Screening crystals that contain sulfur by band gap

Which of 11 crystals that contain sulfur has a band gap of 5.3 eV, within 0.1 eV? We calculated the band gap for one candidate at a time with DD-r2SCANH in VASP. The geometries used here come from an earlier relaxation with r2SCAN. The table lists the known mean atomic mass of every candidate.

```json
[
  {"candidate": "Zn3CdS4 (P-43m)", "mean atomic mass (u)": 54.6},
  {"candidate": "Zn2BeSeS2 (I-4m2)", "mean atomic mass (u)": 47.1},
  {"candidate": "Al2S3 (I4_1md)", "mean atomic mass (u)": 30.0},
  {"candidate": "La4TeSO4 (Cmmm)", "mean atomic mass (u)": 77.9},
  {"candidate": "Ga2S3 (I4_1md)", "mean atomic mass (u)": 47.1},
  {"candidate": "InS (Pnnm)", "mean atomic mass (u)": 73.4},
  {"candidate": "SnS2 (I-42d)", "mean atomic mass (u)": 60.9},
  {"candidate": "ZnCd3S4 (P-43m)", "mean atomic mass (u)": 66.4},
  {"candidate": "In2S3 (I4_1md)", "mean atomic mass (u)": 65.2},
  {"candidate": "BaSrCu2S2F2 (P4mm)", "mean atomic mass (u)": 56.8},
  {"candidate": "AlAgSeS (I2_12_12_1)", "mean atomic mass (u)": 61.5}
]
```

Going by earlier results for crystals that contain sulfur, candidates with a higher mean atomic mass should mostly have a smaller band gap, so the choice is made on that basis. The first candidate is ZnCd3S4, with a band gap of 2.8 eV. Since the value falls short, we chose Zn2BeSeS2, with a lower mean atomic mass of 47.1 u, and obtained 4.0 eV. The value is too low, so the next candidate, Al2S3, has a lower mean atomic mass (30.0 u). It yields 5.3 eV. That identifies the crystal sought, and no further candidates are needed.